Which of these 10 crystals with the antifluorite structure reaches a band gap of 2.152 eV, within 0.100 eV? We find out by running PW91 in PySCF on one candidate after another. For the structures, we relied on a prior relaxation with PBEsol.

We start from the known mean atomic mass of each candidate:

| candidate | mean atomic mass (u) |
|---|---|
| Na2O | 20.7 |
| Na2S | 26.0 |
| Ti2Co | 51.6 |
| K2Te | 68.6 |
| K2Pt | 91.1 |
| K2Se | 52.4 |
| K2S | 36.8 |
| In2Au | 142.2 |
| Li2O | 10.0 |
| Na2Se | 41.7 |

The choice is guided by earlier results for crystals with the antifluorite structure, in which those with a higher mean atomic mass mostly have a smaller band gap. Starting with In2Au, we get 0.000 eV. Below the target, so we choose K2Pt, whose mean atomic mass of 91.1 u is lower, and obtain 1.406 eV. The last two results, joined by a straight line, suggest a mean atomic mass of about 64.0 u. Nearest among the rest is K2Te with 68.6 u, and it comes out at 2.219 eV. This crystal meets the target, and we stop after three runs.